Calculations with r2SCAN in the unnamed code are used to find, among 11 arsenic-doped crystals that contain antimony, one whose gap between filled and empty levels equals 0.94 eV within 0.10 eV. One candidate is calculated at a time.

The table below lists, for each candidate, the distance to the site's neighbours obtained in earlier calculations.

| candidate | crystal structure | defect | mean distance to neighbours (Å) |
|---|---|---|---|
| AlIn5Sb2P4 | P3m1 | As-doped, cell of 36 atoms | 2.598 |
| Sr2Ca2BiSbO | I4mm | As-doped, cell of 35 atoms | 3.291 |
| KBi2SbO6 | R3 | As-doped, cell of 40 atoms | 1.874 |
| BaSrCa2Sb2O | I4mm | As-doped, cell of 35 atoms | 2.758 |
| PbSbS2Br | C2/m | As-doped, cell of 30 atoms | 2.841 |
| Bi5Sb3 | R3m | As-doped, cell of 32 atoms | 2.822 |
| Ga4SnSb2Te | I-42m | As-doped, cell of 32 atoms | 2.504 |
| GaSb | zinc blende | As-doped, cell of 32 atoms | 2.791 |
| GeSnSb2Te5 | Cm | As-doped, cell of 36 atoms | 2.839 |
| CaSb2O6 | P-31m | As-doped, cell of 72 atoms | 1.858 |
| Ag3SbS3 | R3c | As-doped, cell of 42 atoms | 2.288 |

For arsenic-doped crystals that contain antimony, earlier results indicate that distance to the site's neighbours and gap between filled and empty levels mostly move in opposite directions. Candidates with a larger distance to the site's neighbours are therefore expected to have a smaller gap between filled and empty levels.

The first calculation, for As-doped Bi5Sb3, yields 0.00 eV. Too low, so the search moves to a smaller distance to the site's neighbours. As-doped Ga4SnSb2Te, with 2.504 Å, gives 0.00 eV. Since the result is below target, As-doped Ag3SbS3 is chosen for its smaller distance to the site's neighbours of 2.288 Å. It gives 1.17 eV. After three runs, the search is complete and has not found the wanted crystal. The interval from 2.288 Å to 2.504 Å is where its distance to the site's neighbours is expected to lie, judging by the results so far and the search rule, yet no remaining candidate falls inside it. The value closest to the aim of 0.94 eV was 1.17 eV, obtained for As-doped Ag3SbS3.